The question is at which pressure the lattice parameter b of FeSe (Cmme) reaches 5.14 Å, within 0.01 Å. I answered it with rev-vdW-DF2 calculations in VASP 6.6.1. We can only run the calculations at 0, 1, 2 and 4 GPa.

At 4 GPa, the first run gives 5.11 Å.

The value so far is too low. Since pressure usually shortens the lattice parameters, the next run was 2 GPa, which gave 5.14 Å. This lies within the tolerance of the target, which ends the search.